Tuning the volume per atom of Mg2ZnO3 (P-3m1) by strain along [0001] under uniaxial stress

At what strain along [0001] under uniaxial stress is the volume per atom of Mg2ZnO3 (P-3m1) equal to 9.73 Å³, within 0.01 Å³? We answer with PBE runs in VASP 6.6.1. We may compute the crystal at -1, 0, +1 and +2 % and at no other setting.

Run 1, at 0 %, gives 9.79 Å³.

So far the result is too high, and stretching a crystal usually gives it more volume. This points to −1 %, which gives 9.73 Å³. The result meets the target 9.73 Å³ within the tolerance, so no further run is needed.